### Target band gap of Al2O3 (R-3c) via control of biaxial strain in the (0001) plane

This search determines the biaxial strain in the (0001) plane that brings the band gap of Al2O3 (R-3c) to 6.76 eV, within 0.04 eV. Calculations use r2SCAN+D3(BJ) and are performed in the unnamed plane-wave code. Runs are available only at the following settings: -1.5, -0.75, 0, +0.75 and +1.5 %.

The initial calculation at 0 % yields 7.25 eV. Result too high. To establish the direction, the next run is at -0.75 %: 7.43 eV. A straight line through the last two runs reaches the target at about +2.04 %. The nearest available setting is +1.5 %, which gives 6.76 eV. This value lies within the tolerance around the target of 6.76 eV, so the search stops here.